The question is this. At which thickness of a film with (110) faces does the electron affinity of ZnS (zinc blende) reach 3.832 eV, within 0.020 eV? We answer it with calculations using PBE in Quantum ESPRESSO 7.5. The available settings are limited to 3.9, 7.7, 11.6 and 15.4 Å. Other settings cannot be computed.

We start at 3.9 Å. The result is 3.322 eV. The opening run, at one extreme of the settings, fell short of the target. Because of this, only settings on one side are left. We try 7.7 Å next and obtain 3.679 eV.

The direction was right and the step too short. A run further on, at 11.6 Å, gives 3.782 eV. The last step went the right way but not far enough. The next run goes further, to 15.4 Å, and gives 3.844 eV. This is within the tolerance of the target, so the search ends after four runs.